## Search among crystals that contain zinc for a specified volume per atom

Which of 15 crystals that contain zinc has a volume per atom of 28.77 Å³, within 0.70 Å³, was determined by calculating the volume per atom of the candidates one by one with PBEsol in GPAW.

The following table gives the known mean atomic mass for each candidate.

```
candidate         mean atomic mass (u)
Ti2Zn (I4/mmm)                    53.7
ZnHg2Te2S (P3m1)                 125.6
Zn4SiGeO8 (P3m1)                  35.0
ZnSnO3 (R3c)                      46.4
ZnPb3Se4 (Pm-3m)                 125.4
MgZnO2 (P3m1)                     30.4
ZnCdSe2 (Cm)                      83.9
Zn3CdO4 (P-43m)                   46.6
Zn2FeW (P4/mmm)                   92.6
Zn4SeS3 (Pmm2)                    54.6
Zn2CdS3 (Imm2)                    56.6
CaZn2 (P6/mmm)                    56.9
ZnCdC2O6 (R-3)                    29.8
MgZn4CdO6 (R3)                    41.2
KZnBi (P4/nmm)                   104.5
```

Candidates were selected with the help of earlier results for crystals that contain zinc, which show that a higher mean atomic mass mostly coincides with a larger volume per atom. For ZnPb3Se4, the first candidate, the volume per atom was calculated as 26.14 Å³. The result lay below the target. Accordingly, a candidate with a higher mean atomic mass was selected, namely ZnHg2Te2S (125.6 u), which gave 29.08 Å³. This crystal is therefore the one that was sought, and the search was ended.